This search finds the biaxial strain in the (0001) plane that gives MgTi2ZnO6 (R3) a volume per atom of 10.33 Å³, within 0.01 Å³. Each run is a PET-MAD-S 1.6 calculation in UPET. Calculations are available only at -0.5, 0, +0.5 and +1 %.

At 0 %, the first run yields 10.26 Å³.

So far the result is too low. Because stretching a crystal usually gives it more volume, the search moves to +0.5 %. The result there is 10.33 Å³. The result lies close enough to 10.33 Å³, within the tolerance, and the search is complete.